**Distance to the site's neighbours of Nb2CN (R-3m) as a function of share of Nb replaced by Ti**

The aim is to find the share of Nb replaced by Ti at which the distance to the site's neighbours of Nb2CN (R-3m) reaches 2.190 Å, within 0.001 Å. This is determined from r2SCAN calculations in VASP. Results can be obtained for 0, 7.14, 12.5 and 25 %, and for no setting in between or beyond.

Starting at 0 %, the result is 2.230 Å. The first run used the setting at one end of the range. Its value was too high. Only settings on one side are left, so 12.5 % is next. It gives 2.187 Å. The next run is placed at 7.14 %, between 0 % and 12.5 %, whose results enclose the target. It gives 2.190 Å. With this result the target of 2.190 Å is met within the tolerance, after three runs in total.